Using r2SCAN in VASP, we look for the strain along [001] under uniaxial stress that brings the mean nearest-neighbour distance of Al3InN4 (I4/mmm) to 2.02 Å, within 0.01 Å. Here the calculation accepts only a few settings, namely -1.2, 0, +1.2 and +2.4 %.

At 0 %, our first run yields 2.04 Å.
The last value is too high, and stretching a crystal usually moves its atoms apart. So we step to −1.2 %, where the calculation returns 2.02 Å.
With this value inside the tolerance, the search is complete after two runs.